The task: find the biaxial strain in the (010) plane at which LaYTa2O8 (P2) has a density of 7.28 g/cm³, give or take 0.01 g/cm³. Each trial is a MACE-MPA-0 calculation run in MACE 0.3.16. Keep in mind that results can be obtained for -2, -1, 0, +1 and +2 % only, so those are the settings we can check.

Run one is at 0 % and yields 7.39 g/cm³. So far the result is too high. Here it helps that stretching a crystal usually lowers its density. Following that, we move to +1 %, which gives 7.33 g/cm³. A straight line through the last two runs reaches the target at about +1.8 %. The nearest available setting is +2 %, and it gives 7.28 g/cm³. The result falls within the tolerance, so the search is finished after three runs.

The runs described above are summarised below, from first to last.

```
strain (%)	density (g/cm³)
0	7.39
1	7.33
2	7.28
```